**Screening crystals of two elements by Fermi velocity**

Here, 11 crystals of two elements are candidates. One of them should have a Fermi velocity of 4.7 ×10⁵ m/s, within 0.3 ×10⁵ m/s. The candidates are calculated one by one with PBEsol, using the unnamed code. A separate method, PBE, was used earlier to relax the structures.

Known values of mean atomic mass are given for all candidates in the following table.

```
candidate  structure  mean atomic mass (u)
Cu3Ir           R-3m                    96
Fe2Ni         I4/mmm                    57
Ni3Ir           R-3m                    92
Co3Ir           R-3m                    92
Cd2Bi         P6/mmm                   145
CuIr2         I4/mmm                   149
Co2Cu         I4/mmm                    60
CuPt2         I4/mmm                   151
Ni2Cu         I4/mmm                    60
Cd2Bi           Fmmm                   145
IrRu3           R-3m                   124
```

The choice is guided by earlier results for crystals of two elements. In these, a higher mean atomic mass mostly went with a higher Fermi velocity.

The first choice is Cd2Bi (Fmmm), with a result of 9.6 ×10⁵ m/s.

This is too high. So a crystal with a lower mean atomic mass is taken next: Co2Cu, with 60 u. It gives 3.4 ×10⁵ m/s.

The value is too low. The next candidate, Ni3Ir, has a higher mean atomic mass (92 u). For it, 2.3 ×10⁵ m/s is obtained.

Against the rule of thumb, Ni3Ir led away from the target. Clearly, the mean atomic mass does not decide everything. Further candidates are tried. To bring the value up, the next pick had a higher mean atomic mass. It was IrRu3, whose mean atomic mass was 124 u, and the result was 6.1 ×10⁵ m/s.

Too high a value is found. Next comes Cu3Ir, whose mean atomic mass is lower, at 96 u. The result is 4.6 ×10⁵ m/s.

This is the crystal that was looked for, and the search ends.